The share of Br replaced by I at which SnPbBr4 (single layer) reaches a target lattice parameter b

The lattice parameter b of SnPbBr4 (single layer) is to be brought to 7.4704 Å, within 0.0200 Å, by adjusting the share of Br replaced by I. Each setting is calculated with PBEsol using VASP. Calculations are available only at the following settings: 0, 50, 87.5 and 100 %.

The search begins at 87.5 %, which gives 7.7394 Å. That exceeds the target, but one point alone does not indicate which way to go. A second run at 0 % gives 7.4738 Å. As this falls within the tolerance, the search is complete.